Memo: biaxial strain in the (0001) plane needed to reach a target in-plane stress for WMoSi2C4 (P3m1)

Question: at which biaxial strain in the (0001) plane does the in-plane stress of WMoSi2C4 (P3m1) reach -2.3 GPa, within 0.4 GPa? Calculations with PET-OMAD-S in UPET 0.3.1 are used to answer it. Runs are available only at -1, -0.5, +0.5 and +1 %.

The first run, at +0.5 %, gives 1.9 GPa. At this stage the value is too high. Given that more stretching needs more tensile stress, -1 % is the setting to try. It returns -3.9 GPa.

From the last two points, a linear estimate places the target at about -0.59 %. The run at -0.5 %, the closest setting, returns -2.0 GPa. This lies within tolerance of the target of -2.3 GPa, and the search ends after three runs.